For Mg3Sb2 (P-3m1), the strain along [0001] under uniaxial stress giving a uniaxial stress of -0.55 GPa within 0.10 GPa is located with PBEsol calculations in VASP. Runs exist for -1.6, -0.8, +0.8 and +1.6 % and for no other setting.

The calculation at +1.6 % comes first and gives 1.12 GPa. -0.8 % is chosen next because the value is too high and more stretching needs more tensile stress. It gives -0.60 GPa. The target of -0.55 GPa is thus met within tolerance, after two runs.